This page records a search among 9 crystals of three elements for a transverse speed of sound of 2.865 km/s, with a tolerance of 0.070 km/s. Each candidate is calculated in turn with SevenNet-l3i5 in SevenNet. We already have the volumes per atom of all the candidates from earlier work:

```
candidate         structure  volume per atom (Å³)
TaNbB4                 Immm                   9.3
V6InSn                 Pm-3                  15.5
BaGeO3     cubic perovskite                  12.7
BaPbO3     cubic perovskite                  16.5
MgZnF4              P-42_1m                  11.8
NiRuGe2              P4/mmm                  13.3
Zr2SO3               Pmn2_1                  12.3
Gd2SeS                 R-3m                  23.5
CoNi3O6                  R3                   9.3
```

The choice is guided by earlier results for crystals of three elements, in which candidates with a larger volume per atom mostly have a lower transverse speed of sound.

We start with MgZnF4, which gives 3.244 km/s.

The result is too high. Choosing a larger volume per atom, we take NiRuGe2, whose volume per atom is 13.3 Å³, and get 1.502 km/s.

From a straight line through the last two results, the volume per atom we want is about 12.1 Å³. The nearest remaining candidate is Zr2SO3 (12.3 Å³), giving 2.896 km/s.

That matches the target of 2.865 km/s, and the search stops after three runs.